Search for a target mean nearest-neighbour distance among crystals of space group Immm

Which of 10 crystals of space group Immm has a mean nearest-neighbour distance of 2.05 Å, within 0.02 Å? Candidates are calculated one at a time with SevenNet-l3i5 in SevenNet. The table lists the mean atomic mass of the candidates, which is already available.

| candidate | mean atomic mass (u) |
|---|---|
| Hf2TiS6 | 66 |
| Hf3V2N5 | 71 |
| Hf2TiSe6 | 98 |
| Mg2CuO3 | 27 |
| SiSnPb2O8 | 57 |
| Sr2CuO3 | 48 |
| GaSnBr5 | 84 |
| Sr2CaF6 | 37 |
| Hf2TiO6 | 56 |
| ScAl2N3 | 23 |

Among crystals of space group Immm, a higher mean atomic mass has mostly gone together with a larger mean nearest-neighbour distance in earlier results, and the choice was made accordingly.

The first candidate is Sr2CuO3, with a mean nearest-neighbour distance of 2.15 Å.

The value exceeds the target. Next is Sr2CaF6, whose mean atomic mass is lower, at 37 u. The result is 2.44 Å.

The result for Sr2CaF6 moved away from the target, against the rule of thumb. The mean atomic mass therefore does not determine the result alone. Because the result is too high, ScAl2N3 is calculated next, as its mean atomic mass of 23 u is lower. It gives 2.05 Å.

With this result the search is complete: this crystal is the one required.